# Looking through films that contain nickel for a set work function

Among 9 films that contain nickel, we look for a work function of 4.14 eV, within 0.04 eV. Calculations with r2SCAN in VASP 6.6.1 handle one candidate at a time. Previous work has computed the mean nearest-neighbour distance for each candidate. The table collects these values.

```
candidate        crystal structure    film  mean nearest-neighbour distance (Å)
NiTeSe(11-20)                 P3m1   7.5 Å                                 2.37
NiRuGe2(010)                Pmn2_1  11.2 Å                                 2.39
NiSb(11-20)              NiAs type   3.9 Å                                 2.48
HfAlNi(10-10)                P-62m  17.7 Å                                 2.53
CoNiB2(001)                 P2_1/m   5.3 Å                                 1.89
CoNiPdSi6(100)                Imm2   5.7 Å                                 2.31
NiRu2Si2Ge(110)             P4/mmm   8.4 Å                                 2.44
Zr2Ni(101)                  I4/mcm   6.0 Å                                 2.60
NiIrSi2(100)                Pmn2_1   5.2 Å                                 2.29
```

Among films that contain nickel, a larger mean nearest-neighbour distance usually goes with a smaller work function. The search uses this as a guide. We start with NiSb(11-20). The calculation gives 4.42 eV. The result is too high. The next pick is Zr2Ni(101), with a larger mean nearest-neighbour distance of 2.60 Å. It returns 3.54 eV. The last two results define a straight line. It reaches the target at a mean nearest-neighbour distance of roughly 2.52 Å. HfAlNi(10-10), at 2.53 Å, is the nearest candidate left, and it gives 3.95 eV. Here the search comes to an end. The results and the guiding rule suggest that the mean nearest-neighbour distance of the wanted crystal lies between 2.48 Å and 2.53 Å. Every untried candidate lies outside that range. The best result, 3.95 eV, belonged to HfAlNi(10-10). That closes the search after three runs.